Target: a distance to the site's neighbours of 2.6649 Å for MoP2 (Cmc2_1), within 0.0200 Å. Calculations with r2SCAN in the unnamed plane-wave code search over share of Mo replaced by Ag. Only the settings 0, 8.33, 12.5 and 25 % are available for runs.

Run one: 12.5 %, with 2.6207 Å.

The value falls short of the target, and the right direction is not yet clear. At 0 %, the result is 2.4926 Å.

That step went the wrong way. Crossing to the other side, at 25 %, gives 2.7279 Å.

The target of 2.6649 Å lies between the results for 12.5 % and 25 %, the two neighbouring settings, and is matched by neither within tolerance, so no setting is found. 12.5 % is closest, with 2.6207 Å. A linear estimate between them gives about 17.7 %.

The runs above, in sequence:

```
share replaced (%)  mean distance to neighbours (Å)
12.5                                         2.6207
0                                            2.4926
25                                           2.7279
```